### Biaxial strain in the (100) plane and the in-plane stress of TiO2 (I4_1/amd)

This section determines the biaxial strain in the (100) plane at which the in-plane stress of TiO2 (I4_1/amd) reaches −2.4 GPa, within 0.4 GPa, using PBE calculations in VASP. Runs can be carried out at -1.6, -0.8, +0.8 and +1.6 %, and at no other setting.

A first calculation at −1.6 % yields −4.8 GPa. The value obtained so far is too low. Since more stretching needs more tensile stress, the next run uses +0.8 %, which gives 2.0 GPa. The last two runs, joined by a straight line, point to roughly −0.75 %. At −0.8 %, the closest setting that can be used, the result is −2.3 GPa. The target of −2.4 GPa is thereby met within the tolerance, and the search ends after three runs.